**Searching crystals of space group P3m1 that contain silicon for one with the wanted density**

I went looking among 9 crystals of space group P3m1 that contain silicon for one with a density of 9.221 g/cm³ (tolerance 0.100 g/cm³), running the unnamed code with PBEsol on one candidate after another.

These are the candidates, each with its known mean atomic mass:

| candidate | mean atomic mass (u) |
|---|---|
| ZrSi3Ge2C2 | 43.1 |
| Si7PbC8 | 31.2 |
| ZrHf2SiC4 | 65.5 |
| SiGe7 | 67.1 |
| Si4SnC5 | 29.1 |
| TiWSi | 86.6 |
| SiGe2Sn | 73.0 |
| TiSiSn2O8 | 36.8 |
| Ta2Si6Ge7C | 65.7 |

For crystals of space group P3m1 that contain silicon, previous results suggest that a higher mean atomic mass tends to mean a higher density, and I picked candidates accordingly. For ZrSi3Ge2C2, my first calculation, I got 4.798 g/cm³. Too low. Next I took TiWSi, whose mean atomic mass is higher (86.6 u), and got 9.211 g/cm³. So this is the crystal I was looking for, and I stopped after two runs.